Identification of a crystal with a given density among crystals that contain osmium

Among 13 crystals that contain osmium, we seek a crystal whose density equals 9.995 g/cm³ to within 0.300 g/cm³. Candidates are calculated one after the other with PBEsol, using VASP. The candidates are listed below with their mean atomic mass, which is known beforehand.

```
candidate	structure	mean atomic mass (u)
GaOs3	Fm-3m	160.1
CsOs2O6	Fd-3m	67.7
VOsSb	half-Heusler	121.0
Al2RuOs	P4/mmm	86.3
OsSi	NiAs type	109.2
Co4OsN4	P-43m	53.6
MnOsSn	P6_3/mmc	121.3
Li2NbOsO6	R-3	39.3
In3Os	P4_2/mnm	133.7
MnCoNi5Os	Pmm2	74.7
Al2NiOs	P4/mmm	75.7
Os2Si3	Pbcn	92.9
Ca2MgOsO6	Fm-3m	39.1
```

The selection relies on a trend found earlier for crystals that contain osmium: a higher mean atomic mass mostly accompanies a higher density.

Ca2MgOsO6 is calculated first and gives 5.588 g/cm³. Too low a result calls for a higher mean atomic mass. The candidate Al2RuOs, at 86.3 u, gives 10.764 g/cm³. The last two results, connected by a straight line, point to a mean atomic mass of about 79.3 u. The next candidate is therefore Al2NiOs, whose mean atomic mass of 75.7 u is closest. Its result is 9.924 g/cm³. This crystal is therefore the one sought, and the search ends.